## Search over biaxial strain in its plane for a chosen film height of GaSbTeSe2 (single layer)

Calculations with PBEsol in GPAW are used to find the biaxial strain in its plane at which GaSbTeSe2 (single layer) has a film height of 6.533 Å, within 0.005 Å. The workflow accepts -0.5, 0, +0.5 and +1 % as settings and no others.

The first run, at 0 %, gives 6.566 Å. The value is above the target, and the direction is not yet known. A second run is made at +0.5 %, giving 6.532 Å. The target of 6.533 Å is met within the tolerance after two runs. An interpolation between the runs puts the exact target of 6.533 Å near +0.485 %.